Matching the density of TiTaSi4 (C2/m) to a target value through the biaxial strain in the (001) plane

Calculations with PBEsol in VASP are used to find the biaxial strain in the (001) plane at which TiTaSi4 (C2/m) has a density of 6.65 g/cm³, to within 0.01 g/cm³. No settings other than -0.5, 0, +0.5 and +1 % were considered in the runs.

The first calculation, at 0 %, results in 6.60 g/cm³.

The result is too low, and stretching a crystal usually lowers its density. The next setting is therefore -0.5 %, for which 6.64 g/cm³ is obtained.

With this, the tolerance is satisfied. In total, two runs were made.